The aim is the pressure that brings the minimum optical phonon frequency of GaInSb2 (R3m) to 32.93 cm⁻¹, within 0.40 cm⁻¹. Calculations with LDA in SIESTA 5.4.2 answer this. The accessible settings are limited to 0, 1, 2 and 4 GPa.

The calculation at 0 GPa comes first and gives 36.14 cm⁻¹.

The first run, at the limit of the available settings, gave too high a value. Only the settings on one side are left, and 2 GPa is tried next: 32.69 cm⁻¹. The target of 32.93 cm⁻¹ is thus met within tolerance, after two runs.